To find the biaxial strain in the (10-10) plane that brings the volume per atom of BN (wurtzite) to 5.957 Å³, within a tolerance of 0.008 Å³, a sequence of GFN1-xTB calculations was run with tblite 0.8.0. Only the settings 0, +0.5, +1 and +1.5 % are accessible to the calculations, which restricts the comparison to these points.

At 0 %, the initial calculation yields 5.907 Å³. The result so far was too low, and since stretching a crystal usually gives it more volume, the next run used +1 %, which gave 6.010 Å³. Drawing a straight line through the last two points suggests roughly +0.49 %, so the run is made at the nearest setting, +0.5 %, which yields 5.958 Å³. The search is complete after three runs: +0.5 % gives 5.958 Å³, which meets the target.